For a set of 11 crystals that contain germanium, a candidate with a density of 6.424 g/cm³, within 0.100 g/cm³, was sought. The calculations were performed with the unnamed plane-wave code and r2SCAN+rVV10, one candidate at a time.

The following table gives the known mean atomic mass for each candidate.

```
candidate       structure  mean atomic mass (u)
GeSn3O4              P4mm                  61.6
NaGe2N3            Cmc2_1                  35.0
Ge2Sn2TeSe2S           Pm                  87.5
MgGeSn4O6            Pmm2                  55.6
ZrWGe2              P-6m2                 105.1
Si3GeSn4O16          Imm2                  37.0
ZnGeN2              P-6m2                  41.5
Sc2GaInGe4Te10       P3m1                 102.3
AlNi4Ge3            Im-3m                  60.0
SiGeN2O                Cm                  28.9
SiGePb               C2/m                 102.6
```

Candidates were selected with the help of earlier results for crystals that contain germanium, which show that a higher mean atomic mass mostly coincides with a higher density.

Initially, MgGeSn4O6 was calculated, and its density was found to be 5.586 g/cm³. As the value was too low, GeSn3O4 was taken next because of its higher mean atomic mass of 61.6 u. A value of 6.284 g/cm³ was obtained. The value being below the target, the next candidate was Sc2GaInGe4Te10, which has a higher mean atomic mass (102.3 u). It gave 6.023 g/cm³. Contrary to expectation, the value obtained for Sc2GaInGe4Te10 lies further from the target, showing that the mean atomic mass alone does not govern the outcome. The search was continued. A crystal with a higher mean atomic mass was required, since the result was too low. For ZrWGe2, with 105.1 u, the calculation yielded 9.507 g/cm³. The result lay above the target. Accordingly, a candidate with a lower mean atomic mass was selected, namely SiGePb (102.6 u), which gave 6.384 g/cm³. Since this result lies within the tolerance, the search was concluded with this crystal.